# A lattice parameter a target and a screen of crystals with the rock-salt structure

Among 14 crystals with the rock-salt structure, which one reaches a lattice parameter a of 4.23 Å, within 0.09 Å? Candidates are calculated one by one with PBEsol+D3(BJ) in the unnamed plane-wave code.

The mean atomic mass is already known for every candidate, as listed below.

```
candidate  mean atomic mass (u)
CsBr                     106.41
PbTe                     167.40
ZrC                       51.62
InTe                     121.21
TaN                       97.48
SnSb                     120.23
NiO                       37.35
HfC                       95.25
KBr                       59.50
CoO                       37.47
CdO                       64.20
LiF                       12.97
PbSe                     143.09
ZrN                       52.62
```

The choice is guided by a trend seen in earlier results for crystals with the rock-salt structure: a higher mean atomic mass mostly goes with a larger lattice parameter a. I began with HfC and got a lattice parameter a of 4.58 Å. Too high. Moving to a lower mean atomic mass, the next candidate is KBr at 59.50 u, giving 6.42 Å. Against expectation, KBr lands further from the target, which shows that mean atomic mass isn't the only factor. Since the result is above the target, I picked LiF, with a lower mean atomic mass of 12.97 u, and got 3.95 Å. With the last result too low, NiO follows (mean atomic mass 37.35 u, which is higher), and it gives 4.11 Å. From a linear estimate, the target should be near a mean atomic mass of 55.64 u. Among the remaining crystals, ZrN (52.62 u) is closest and gives 4.52 Å. Drawing a straight line through the last two points, the target sits near a mean atomic mass of 41.82 u. The closest remaining candidate is CoO at 37.47 u, which gives 4.25 Å. Close enough: this is the crystal that was wanted.